The question is which share of Si replaced by Ge brings the density of Pd2Si (P-62m) to 9.732 g/cm³, within 0.050 g/cm³. Calculations with PBE in CP2K 2026.2 answer it. The available settings are 0, 33.3, 66.7 and 100 %. No others can be run.

At 0 %, the first result is 9.182 g/cm³. The first setting lay at the edge of the range. The resulting value was too low. The search could only continue in one direction. It continued with 33.3 %. The value there is 9.499 g/cm³. The linear estimate from the last two runs is about 58 %. The closest setting on offer is 66.7 %. The result is 9.764 g/cm³. At 66.7 %, the result is 9.764 g/cm³. This meets the target of 9.732 g/cm³. The search took three runs.